For BaTiO3 (R3m), the question was at which share of Ba replaced by Pb its density would equal 5.80 g/cm³, to within 0.10 g/cm³. Runs with MACE-MPA-0 in MACE were made to answer it. The calculations were restricted to the settings 0, 33.3, 66.7 and 100 %, and no other values were accessible.

A first run was made at 33.3 % and gave 6.41 g/cm³. The value lay above the target, but one run did not indicate the direction of change. A second run at 66.7 % gave 7.08 g/cm³. A linear estimate from the last two runs put the target at about 3 %, so the next run was made at the nearest available setting, 0 %. It gave 5.74 g/cm³. The result lay within the tolerance of the target, so the search for 5.80 g/cm³ was complete after three runs.